This section seeks, among 12 single layers, one whose electron affinity is 5.3 eV within 0.1 eV. Each candidate is calculated in turn with PBE+SOC in VASP 6.6.1. Prior to the calculations reported here, each structure was relaxed with PBEsol. The table below lists the band gap of each candidate, taken from earlier calculations.

\begin{tabular}{lr}
\hline
candidate & band gap (eV) \\
\hline
SiS2 & 1.711 \\
SnS2 & 1.597 \\
GeSnC2 & 1.688 \\
GeS2 & 1.520 \\
SnC & 1.143 \\
CdBi2Se4 & 0.556 \\
InSe & 1.719 \\
GeSe & 0.850 \\
PbBi2Se4 & 0.535 \\
GeC & 2.139 \\
InS & 2.021 \\
SrBi2Se4 & 0.822 \\
\hline
\end{tabular}

Within single layers, earlier results show that the electron affinity is mostly smaller where the band gap is larger. This tendency guides the selection.

With GeC as the first candidate, the result is 2.7 eV. With the value too low, PbBi2Se4 follows, having a smaller band gap of 0.535 eV. It gives 5.3 eV. Here the tolerance is met, and this crystal is the one that was looked for.